Among 13 films that contain aluminium, we seek one whose surface energy is 2.006 J/m², to within 0.060 J/m². Each candidate is calculated in turn with rigid-ion Morse, using LAMMPS. Earlier work has established the mean nearest-neighbour distance of all candidates. The values are as follows.

```
candidate         crystal structure    film  mean nearest-neighbour distance (Å)
LiAlO2(001)                P4_12_12   6.3 Å                                 1.73
Li5AlO4(010)                   Pmmn  12.8 Å                                 1.83
Al4SiO8(001)                   C2/m  22.3 Å                                 1.73
Al2O3(100)                     C2/m  17.4 Å                                 1.75
ScAl3O6(10-10)                P-3m1  10.9 Å                                 1.84
Al2Si2O7(001)                  C2/c  13.2 Å                                 1.61
ScAlO3(11-20)                   R3c   7.5 Å                                 1.84
Sr3Al2O6(101)                I4/mmm   7.4 Å                                 2.01
Al2SiGeO7(010)                   Cm   3.9 Å                                 1.72
ScZnAlO4(11-20)                 R3m   8.0 Å                                 1.89
ScAlMgO4(11-20)                 R3m   8.1 Å                                 1.90
ScAlCu2O4(11-20)              P-3m1   7.5 Å                                 1.88
CaAl2O4(010)                 P2_1/m   7.5 Å                                 1.91
```

Among films that contain aluminium, a larger mean nearest-neighbour distance has mostly gone together with a lower surface energy in earlier results. We use this tendency to choose among the candidates.

The search starts at Sr3Al2O6(101), whose calculated surface energy is 0.997 J/m².

Too low a value calls for a smaller mean nearest-neighbour distance. The next candidate is Li5AlO4(010), at 1.83 Å, and it yields 1.024 J/m².

The value lies below the target, which points to a crystal with a smaller mean nearest-neighbour distance. For Al2Si2O7(001), with 1.61 Å, the result is 2.387 J/m².

Since the value is too high, the next candidate should have a larger mean nearest-neighbour distance. We choose Al2SiGeO7(010) (1.72 Å), which gives 2.704 J/m².

The result for Al2SiGeO7(010) does not follow the expected tendency, moving away from the target. We conclude that the mean nearest-neighbour distance is not all that counts and carry on. Since the value is too high, the next candidate should have a larger mean nearest-neighbour distance. We choose Al2O3(100) (1.75 Å), which gives 1.727 J/m².

This is too low, so a crystal with a smaller mean nearest-neighbour distance is taken next: LiAlO2(001), with a mean nearest-neighbour distance of 1.73 Å. It gives 1.984 J/m².

The value is within the tolerance of the target, and this crystal is the one sought.